Finding the pressure that gives La2MgS4 (spinel) a chosen volume per atom

The goal here is to find the pressure at which La2MgS4 (spinel) has a volume per atom of 26.05 Å³, within 0.09 Å³. We answer this with PBEsol, using VASP 6.6.1. Keep in mind that the settings are fixed in advance. Only 0, 1.5, 3 and 4.5 GPa can be used.

At 1.5 GPa, the first run gives a value of 26.69 Å³.

To correct a value that is too high, we use the fact that pressure lowers the volume per atom. This leads to 3 GPa, and the run gives 26.10 Å³.

With this result close enough to 26.05 Å³, the search ends after two runs.